**Setting the pressure of Ag (fcc) through the choice of biaxial strain in the plane normal to [001]**

Using the unnamed code with PBE, we change the biaxial strain in the plane normal to [001] for Ag (fcc) until its pressure lies within 0.1 GPa of 0.5 GPa. The available settings are -2.4, -1.8, -1.12, +1.43 and +4.88 %, and no others.

The run at +4.88 % comes first and returns -1.2 GPa.

The current result is too low. Because stretching a crystal lowers the pressure in it, the step goes to -1.12 %. It gives 0.6 GPa. The result is close enough to 0.5 GPa, and the search ends here.